To see at which strain along [110] under uniaxial stress TiO2 (P4_2/mnm) attains a density of 4.12 g/cm³, within 0.01 g/cm³, we run a sequence of calculations with PBEsol in Quantum ESPRESSO. The calculations are limited to a fixed set of settings, namely 0, +1.5, +3 and +4.5 %, and no values in between are available.

We begin at 0 % and obtain 4.27 g/cm³. The value so far is too high. Since stretching a crystal usually lowers its density, the next setting should lie on the side this indicates, and so we take +1.5 %, which gives 4.23 g/cm³. If we draw a straight line through the last two points, it meets the target near +5.6 %. We take +4.5 %, the closest setting we have, and obtain 4.13 g/cm³. This result is within the tolerance, so the search is finished.